# Finding the share of Y replaced by Sc that gives YPtSb (half-Heusler) a chosen linear thermal expansion coefficient at 300 K

Which share of Y replaced by Sc yields a linear thermal expansion coefficient at 300 K of 9.10 ×10⁻⁶/K (within 0.04 ×10⁻⁶/K) for YPtSb (half-Heusler)? We answer with PBEsol calculations in VASP. The set of possible settings consists of 0, 25, 50, 75 and 100 % and nothing in between.

We start at 100 % and obtain 8.58 ×10⁻⁶/K. Since the first run sits at the end of the range and falls short, the next step goes the only way left. We try 50 % and obtain 9.11 ×10⁻⁶/K. The result meets the target 9.10 ×10⁻⁶/K within the tolerance, and we stop here after two runs. An interpolation between the runs gives about 50.9 % for exactly 9.10 ×10⁻⁶/K.